This report tracks a search: we vary the thickness of a film with (11-20) faces for MgZn3Se2S2 (P3m1) until its band gap reaches 2.71 eV within 0.03 eV, calculating with r2SCAN in the unnamed code. We relax the crystal structures with PBE before these calculations. We restrict the search to 4, 6, 8 and 10 Å, since the setup allows runs at these settings only.

At 6 Å, the first calculation yields 2.90 eV. Too high so far. To learn which way to go, we add a run at 4 Å, which gives 3.34 eV. The direction is wrong, so the next run is at 10 Å, on the opposite side. It yields 2.69 eV. This lies within the tolerance, and the search closes after three runs.